Using PBEsol in SIESTA 5.4.2, we search for the share of P replaced by Si at which the lattice parameter a of Ga3InP4 (P-43m) lies within 0.002 Å of 5.593 Å. In this exercise the calculations can be carried out only at the settings 0, 6.25, 12.5 and 25 %, so the answer must be chosen from among these values.

Our first run is made at 0 %, and it gives 5.581 Å. The first run sat at the very edge of the available settings, and its value came out too low. That leaves only one direction in which to move, so the next run uses 12.5 %. The result is 5.599 Å. If the last two results are joined by a straight line, the target falls at about 8.3 %. We calculate at 6.25 %, the available setting nearest to it, and get 5.589 Å. The target of 5.593 Å falls between the results for 6.25 % and 12.5 %, two neighbouring settings, and neither of these results lies within the tolerance. The nearer is 6.25 %, at 5.589 Å. If the result changed linearly between the two settings, the target would be reached at about 8.7 %.